## Selecting from crystals that contain oxygen by effective hole mass

This search identifies, among 11 crystals that contain oxygen, a crystal whose effective hole mass equals 0.57 mₑ within 0.05 mₑ, calculating one candidate at a time (r2SCAN+D3(BJ)-ATM, the unnamed code). Previously calculated band gaps of the candidates are given below.

\begin{tabular}{lrr}
\hline
candidate & structure & band gap (eV) \\
\hline
SrCaTi2O6 & Amm2 & 2.489 \\
MgZn3Cd2O6 & Cm & 0.993 \\
BaTiAl2O6 & R32 & 1.879 \\
H5SeC9ClO & P-1 & 1.308 \\
Sc3GaO6 & R3 & 4.884 \\
YTaO4 & C2/c & 4.657 \\
MgZn4S3O2 & Imm2 & 1.357 \\
Ag8SO3 & F-43m & 0.649 \\
ScNbO4 & P-4m2 & 2.293 \\
NbAlO4 & Pbcn & 3.217 \\
Mg4Zn3O7 & C2/m & 3.012 \\
\hline
\end{tabular}

Earlier results show that crystals that contain oxygen with a larger band gap mostly have a larger effective hole mass. The selection follows this trend. For NbAlO4, the first candidate, the effective hole mass is 1.48 mₑ. Since the value lies above the target, we turn to ScNbO4, whose band gap is smaller at 2.293 eV. It gives 1.30 mₑ. The result exceeds the target. Next is MgZn4S3O2, with a smaller band gap of 1.357 eV, which yields 0.55 mₑ. This is the crystal sought, found after three runs.